Which of 14 crystals of space group P-6m2 has a mean nearest-neighbour distance of 2.49 Å, within 0.02 Å, is determined by calculating the mean nearest-neighbour distance of one candidate at a time with PET-OMat-S in UPET.

The following table lists the mean atomic mass, already known, for each candidate.

| candidate | mean atomic mass (u) |
|---|---|
| YAlN2 | 35.98 |
| Fe6Si2GeSn3 | 68.33 |
| LaGePb | 139.58 |
| Sc2BeP2Se | 39.97 |
| La2NiSi3 | 70.13 |
| Mg2ScSe3F | 49.93 |
| ScIn3C3 | 60.78 |
| VCo2MoP4 | 48.58 |
| ZrTiGe2 | 71.09 |
| Ca2AgAuP2 | 74.49 |
| TiNb2CN2 | 45.62 |
| In2Ni2AgAu | 108.64 |
| Nb5MoN6 | 53.71 |
| NbCr4MoC6 | 39.08 |

Earlier results for crystals of space group P-6m2 show that those with a higher mean atomic mass mostly have a larger mean nearest-neighbour distance. This guides the choice of candidates.

The first calculation, for TiNb2CN2, gives 2.22 Å. The result is too low. The next candidate therefore has a higher mean atomic mass: ZrTiGe2, at 71.09 u, which gives 2.65 Å. From the last two results, a linear estimate locates the target at a mean atomic mass of about 61.61 u. ScIn3C3, at 60.78 u, is the closest candidate left and gives 2.17 Å. A linear estimate from the last two results puts the target near a mean atomic mass of 67.65 u. The nearest remaining candidate is Fe6Si2GeSn3 (68.33 u), which yields 2.48 Å. This meets the target within the tolerance, and the crystal sought is thus identified.